# Screening films that contain aluminium for a chosen electron affinity

Which of 16 films that contain aluminium has an electron affinity of 2.774 eV, within 0.100 eV? We calculate the electron affinity one candidate at a time with LDA in GPAW 26.7.0. The relaxed structures come from PBEsol. Here is the band gap of each candidate, taken from earlier calculations.

| candidate | crystal structure | film | band gap (eV) |
|---|---|---|---|
| Al3B5As2N10(11-20) | – | 7 Å, As at the surface | 1.927 |
| Al5As2P3(010) | Imm2 | 9.8 Å | 0.927 |
| Al2GaP2N(100) | Imm2 | 3.6 Å | 1.186 |
| Al3SbAsP(010) | Cm | 8.2 Å | 0.997 |
| CaLiAlF6(11-20) | P312 | 10.0 Å | 6.170 |
| AlGaO3(100) | C2/m | 5.9 Å | 3.060 |
| LiAlO2(001) | P4_12_12 | 6.3 Å | 3.823 |
| Al2Ga2In2Sb3As3(10-10) | – | 7 Å, Sb at the surface | 0.162 |
| Y2Al3Ga5N10(11-20) | – | 8 Å, Y at the surface | 1.791 |
| Al2GaAs3(11-20) | P3m1 | 8.0 Å | 1.050 |
| Al2GaAs2P(11-20) | P3m1 | 7.9 Å | 1.073 |
| AlGaAsN(11-20) | R3m | 7.0 Å | 0.788 |
| AlIn3N4(10-10) | – | 12 Å, Al at the surface | 0.497 |
| Al2B3SbN6(11-20) | – | 9 Å, Sb at the surface | 3.001 |
| Al2Ga2In2As3P3(10-10) | – | 7 Å, P at the surface | 1.169 |
| AlBAsN(010) | Cm | 5.3 Å | 1.262 |

Earlier results for films that contain aluminium show that a larger band gap mostly goes with a smaller electron affinity. This guides the choice.

The search begins with Al2Ga2In2As3P3(10-10). The result is 4.303 eV. Since the result is too high, the next candidate has a larger band gap: LiAlO2(001), at 3.823 eV, giving 2.837 eV. This crystal fits, and the search is done after two runs.